Pressure required for a target mean nearest-neighbour distance in Zn2PbSbP (P4mm)

At which pressure does the mean nearest-neighbour distance of Zn2PbSbP (P4mm) come to 2.6739 Å, within 0.0030 Å? Calculations with PBE in VASP are used to answer this. Results can be obtained for 0, 1, 2, 3 and 4 GPa, and for no setting in between or beyond.

Starting at 2 GPa, the result is 2.6900 Å. So far the result is too high. It is known that pressure usually brings the atoms closer together. This points to 4 GPa as the next setting, and it gives 2.6587 Å. From a straight line through the two latest points, the target lies at about 3.0 GPa. At 3 GPa, the nearest setting, the result is 2.6728 Å. This is within the tolerance, and the search ends here.